For NbWMo2S8 (P-6m2), we ask which pressure gives a density of 5.511 g/cm³, with a tolerance of 0.008 g/cm³, and answer it with r2SCAN+rVV10+SOC runs in the unnamed code. Runs can be performed at 0, 0.5, 1 and 1.5 GPa, but not at any intermediate setting.

A first run at 0 GPa gives 5.446 g/cm³. Because pressure raises the density, a value that is too low points toward 0.5 GPa. That run gives 5.508 g/cm³. This lies within the tolerance, which completes the search.